Target: an elastic constant C13 of 187.3 GPa, within 3.0 GPa, for one of 9 crystals of space group P4_2/mnm. Calculations are done one at a time with PET-MAD-S 1.6 in UPET.

From previous calculations, the mean nearest-neighbour distance of each candidate is listed below.

```
candidate,mean nearest-neighbour distance (Å)
ZnO,1.9359
TiO2,1.9468
GeO2,1.8767
HfO2,2.0829
CdO,2.1604
MgO,1.9532
ZrO2,2.1052
SiO2,1.7589
Zn2C,2.0328
```

For crystals of space group P4_2/mnm, earlier results link a larger mean nearest-neighbour distance with a lower elastic constant C13 in most cases. Candidates are picked with this in mind.

Beginning with ZrO2 gives 145.7 GPa. To bring the value up, MgO is chosen (mean nearest-neighbour distance 1.9532 Å, smaller). Result: 96.1 GPa. MgO does not fit the trend and moves the value away from the target. The mean nearest-neighbour distance cannot be the whole story. To bring the value up, SiO2 is chosen (mean nearest-neighbour distance 1.7589 Å, smaller). Result: 186.7 GPa. That matches. Search done after three runs.